## Finding a match for a given ionisation energy in films that contain gallium

Which of these 8 films that contain gallium has an ionisation energy of 5.35 eV, within 0.07 eV? We calculate the ionisation energy one candidate at a time, using RPBE+D3 in GPAW. The input structures had already been relaxed using PBE. The table lists the band gap for each candidate, from earlier calculations.

| candidate | crystal structure | film | band gap (eV) |
|---|---|---|---|
| Ga3InO6(100) | – | 12 Å, In at the surface | 2.10 |
| Ga5Sb2As2P(100) | Imm2 | 8.3 Å | 1.04 |
| Ga2O3(100) | – | 12 Å, Ga at the surface | 2.08 |
| Al2GaAs2P(100) | Imm2 | 8.0 Å | 1.29 |
| Al2GaAsP2(010) | Imm2 | 3.9 Å | 1.98 |
| GaInAsN(11-20) | P3m1 | 3.7 Å | 1.50 |
| AlGa3O6(100) | – | 12 Å, Al at the surface | 2.45 |
| AlGaInP3(11-20) | P3m1 | 6.0 Å | 0.71 |

In earlier results for films that contain gallium, band gap and ionisation energy mostly rise together. A larger band gap points to a higher ionisation energy. The next candidate is picked on that basis.

First candidate: Ga3InO6(100). Its ionisation energy is 6.58 eV. The result is above target. We move to a smaller band gap and pick Al2GaAs2P(100) (1.29 eV). Result: 5.32 eV. This is the crystal in question, and the search is done.